## Matching a chosen minimum direct gap within crystals that contain sulfur

Which of these 14 crystals that contain sulfur comes to a minimum direct gap of 1.5 eV within 0.1 eV? Candidates are taken one at a time, with LAK calculations in VASP. Before these calculations, all structures were relaxed with PBE.

Known values of mean atomic mass for all candidates:

| candidate | structure | mean atomic mass (u) |
|---|---|---|
| SiGeS4 | I-4 | 38 |
| NaYbS2 | R-3m | 65 |
| K2TaAgS4 | Fddd | 62 |
| Pb5Te3SeS | I4mm | 153 |
| Mg3ZnSe2S2 | I4/mmm | 45 |
| MgS | P6_3mc | 28 |
| Cd5Hg3SeS7 | R3m | 92 |
| Mg3CdS4 | Pm-3m | 39 |
| CaY2S4 | spinel | 49 |
| Pb6Te3Se2S | C2/m | 151 |
| Ge5Te3SeS | I4mm | 86 |
| Pb2SeS | R-3m | 131 |
| MgPb2SeS2 | P3m1 | 97 |
| MgPb4Se4S | I4mm | 120 |

Previous results suggest that, for crystals that contain sulfur, the minimum direct gap is mostly smaller where the mean atomic mass is higher. Candidates are picked with this in mind. First up is Pb2SeS, which gives 1.1 eV. That is too low, so a crystal with a lower mean atomic mass is next: MgPb4Se4S, whose mean atomic mass is 120 u. It gives 1.3 eV. Linear estimate from the last two results: a mean atomic mass of about 109 u. The closest remaining candidate is MgPb2SeS2, at 97 u, which gives 1.5 eV. This crystal meets the target of 1.5 eV, so no further candidates need checking.